For Ga2Ge2Te5 (P-3m1), we search for the biaxial strain in the (0001) plane that yields a mean nearest-neighbour distance of 2.819 Å within 0.002 Å, running rev-vdW-DF2 calculations in VASP 6.6.1. Runs are available at -2, -1, 0, +1 and +2 % and at no other settings.

At 0 %, the first calculation yields 2.841 Å.

The current result is too high, and stretching a crystal usually moves its atoms apart. The next run therefore uses −1 % and yields 2.830 Å.

A straight line through the last two runs reaches the target at about −2.0 %. The nearest available setting is −2 %, and it gives 2.820 Å.

The value now falls within the tolerance, which ends the search after three runs.